Calculations with G0W0@PBE in VASP 6.6.1 are used to find the biaxial strain in the (100) plane at which FeSe2 (Pnnm) has a minimum direct gap of 0.812 eV, within 0.020 eV. These calculations start from structures relaxed with another method, PBEsol. The workflow accepts -1.2, 0, +1.2 and +2.4 % as settings and no others.

Starting at 0 %, the run returns 0.944 eV. Too high, but a single run cannot show which way to move. The second run, at +1.2 %, yields 0.809 eV. The result matches the target 0.812 eV within the tolerance, so no further runs are needed. Between the runs, interpolation gives about +1.17 % for exactly 0.812 eV.